Which of 15 crystals that contain titanium has a maximum zone-centre phonon frequency without LO shift of 764.9 cm⁻¹, within 20.0 cm⁻¹? The maximum zone-centre phonon frequency without LO shift is calculated for one candidate at a time with PBEsol in GPAW 26.7.0. For each candidate, the mean nearest-neighbour distance has already been calculated. The values are as follows.

```json
[
  {"candidate": "TiNiSb", "structure": "half-Heusler", "mean nearest-neighbour distance (Å)": 2.540},
  {"candidate": "HfTiN2", "structure": "P4/mmm", "mean nearest-neighbour distance (Å)": 2.189},
  {"candidate": "TiBe", "structure": "CsCl type", "mean nearest-neighbour distance (Å)": 2.518},
  {"candidate": "TiTaSi2", "structure": "Cmmm", "mean nearest-neighbour distance (Å)": 2.563},
  {"candidate": "TiTaRu2", "structure": "Heusler", "mean nearest-neighbour distance (Å)": 2.681},
  {"candidate": "TiCoP", "structure": "half-Heusler", "mean nearest-neighbour distance (Å)": 2.337},
  {"candidate": "TiTaMo2", "structure": "P4/mmm", "mean nearest-neighbour distance (Å)": 2.738},
  {"candidate": "TiSnO3", "structure": "P4mm", "mean nearest-neighbour distance (Å)": 1.952},
  {"candidate": "PbTiO3", "structure": "cubic perovskite", "mean nearest-neighbour distance (Å)": 2.125},
  {"candidate": "Hf2TiC3", "structure": "P-3m1", "mean nearest-neighbour distance (Å)": 2.248},
  {"candidate": "TiB2", "structure": "P6/mmm", "mean nearest-neighbour distance (Å)": 1.949},
  {"candidate": "TiAl3", "structure": "P4/mmm", "mean nearest-neighbour distance (Å)": 2.774},
  {"candidate": "Ba2TiNbO6", "structure": "Fm-3m", "mean nearest-neighbour distance (Å)": 2.180},
  {"candidate": "ZrTiSi2", "structure": "Cmmm", "mean nearest-neighbour distance (Å)": 2.635},
  {"candidate": "TiAlWMo", "structure": "P4mm", "mean nearest-neighbour distance (Å)": 2.702}
]
```

The choice is guided by earlier results for crystals that contain titanium, in which a larger mean nearest-neighbour distance is mostly accompanied by a lower maximum zone-centre phonon frequency without LO shift. PbTiO3 is taken first. Its maximum zone-centre phonon frequency without LO shift is 490.0 cm⁻¹. With the result below the target, TiB2 follows, having a mean nearest-neighbour distance of 1.949 Å, which is smaller. Its result is 902.6 cm⁻¹. A linear estimate from the last two results places the target near a mean nearest-neighbour distance of 2.008 Å. The closest remaining candidate is TiSnO3, at 1.952 Å, which yields 765.3 cm⁻¹. This crystal meets the target within the tolerance and is the one sought, found after three runs.